Sought is the biaxial strain in the (001) plane at which MnSi (P2_13) has a maximum atomic spin moment of 0.84 μB (within 0.01 μB). Calculations with LDA in FLEUR MaX-R8.1 are used for this. The crystal structures had been relaxed with PBE before these calculations. The runs are restricted to -1, -0.5, 0, +0.5 and +1 %.

The first run is made at 0 %, and 0.80 μB is obtained. The value is too low. Since the direction is not yet known, +1 % is tried next, and 0.84 μB is obtained. With this, the target of 0.84 μB is met within the tolerance, and the search is ended.